The question is at which biaxial strain in the (0001) plane the density of ScGaN2 (P3m1) reaches 4.407 g/cm³, within 0.008 g/cm³. I approached it with PBE calculations in VASP 6.6.1. The available settings are limited to -3, -1.5, 0, +1.5 and +3 %, so the answer has to be taken from among these.

At 0 %, the calculation gives 4.479 g/cm³.

At this point the result is too high. It is known that stretching a crystal usually lowers its density, so the search moves to +3 %. This gives 4.384 g/cm³.

Since the target is bracketed by 0 % and +3 %, I tried +1.5 %, which lies between them, and obtained 4.423 g/cm³.

Neither +1.5 % nor +3 % gives a result within the tolerance, although the target of 4.407 g/cm³ lies between their results and the two are neighbouring settings. The search therefore ends with no match. The better of the two is +1.5 %, at 4.423 g/cm³, and a straight line between the results would meet the target near +2.1 %.